Among 10 point defects in crystals that contain magnesium I want to find one with a maximum gap near the Fermi level of 3.6 eV, within 0.1 eV. The maximum gap near the Fermi level is computed with r2SCAN+D3(BJ)-ATM in the unnamed code for one candidate after another. Here is the distance to the site's neighbours of each candidate, as found in earlier calculations.

| candidate | crystal structure | defect | mean distance to neighbours (Å) |
|---|---|---|---|
| MgWO4 | P2/c | In-doped, cell of 24 atoms | 2.158 |
| Mg2GeO4 | spinel | Sn-doped, cell of 56 atoms | 1.953 |
| MgSiP2 | I-42d | Ag-doped, cell of 40 atoms | 2.499 |
| MgSiO3 | Cmcm | In-doped, cell of 60 atoms | 2.074 |
| Mg2Ge | antifluorite | Ca-doped, cell of 24 atoms | 2.829 |
| Mg2ZnCd2HgTe6 | C2 | Bi-doped, cell of 36 atoms | 3.039 |
| Mg2AlAgS4 | I-42m | Cu-doped, cell of 40 atoms | 2.310 |
| MgO2 | Pa-3 | Na-doped, cell of 48 atoms | 2.247 |
| MgZnO2 | Pmc2_1 | Y-doped, cell of 32 atoms | 2.146 |
| Mg2PN3 | Cmc2_1 | Se-doped, cell of 36 atoms | 2.222 |

For point defects in crystals that contain magnesium, I know from earlier results that the maximum gap near the Fermi level mostly falls as the distance to the site's neighbours rises. Where I need a smaller maximum gap near the Fermi level, I pick a candidate whose distance to the site's neighbours is larger. The first candidate is Cu-doped Mg2AlAgS4. It gives 2.6 eV. The value falls short, so I look for a smaller distance to the site's neighbours and pick In-doped MgSiO3, at 2.074 Å. Its result is 5.5 eV. From a linear estimate based on the last two results, the target should lie near a distance to the site's neighbours of 2.229 Å. The closest remaining candidate is Se-doped Mg2PN3 (2.222 Å). It gives 2.6 eV. A straight line through the last two results puts the target at a distance to the site's neighbours of about 2.171 Å. Of the crystals left, In-doped MgWO4 comes nearest, at 2.158 Å, and it gives 3.6 eV. That meets the target 3.6 eV within the tolerance, so the search ends with this crystal.